**Dependence of the lattice parameter a of HfSnPb2O6 (P4/mmm) on pressure**

The search determines the pressure at which the lattice parameter a of HfSnPb2O6 (P4/mmm) reaches 4.115 Å to within 0.004 Å, using PBE calculations in GPAW 26.7.0. The computed data cover only the settings 0, 2.5, 5 and 10 GPa.

A first calculation at 0 GPa yields 4.156 Å. The value so far is too high. Since pressure usually shortens the lattice parameters, the next run uses 5 GPa, which gives 4.114 Å. The target of 4.115 Å is thus met within the tolerance.